The question addressed here was at which share of Sr replaced by Ca the volume per atom of Sr2ZnWO6 (P2_1/c) would equal 11.82 Å³ to within 0.04 Å³. It was answered with PET-OMAD-S calculations in UPET 0.3.1. The grid of settings comprised 0, 25, 50, 75 and 100 % only.

At 25 %, the initial calculation yielded 12.21 Å³.

As the first result lay above the target and its dependence on the setting was not yet known, the next run was made at 0 %. This gave 12.40 Å³.

According to a linear estimate based on the last two runs, the target lay at about 76 %. The next run was therefore made at 75 %, giving 11.79 Å³.

This lay close enough to the target of 11.82 Å³, and the search stopped after three runs.

For reference, the runs were collected in the table below, arranged in the sequence in which they were made.

```
share replaced (%)	volume per atom (Å³)
25	12.21
0	12.40
75	11.79
```